# Minimum direct gap of TiO2 (I4_1/amd) as a function of thickness of a film with (001) faces

The task is to find the thickness of a film with (001) faces at which TiO2 (I4_1/amd) has a minimum direct gap of 2.13 eV, within 0.01 eV. The runs use r2SCAN+rVV10 in the unnamed code. The calculations can be done at 7.2, 12, 16.7 and 21.5 Å and at no other setting.

Start at 12 Å. Result: 2.15 eV.

This is too high. One run does not show the direction. A second run at 21.5 Å gives 2.11 eV.

The results at 12 Å and 21.5 Å bracket the target. So 16.7 Å is next. Result: 2.13 eV.

The tolerance is met. The search stops here.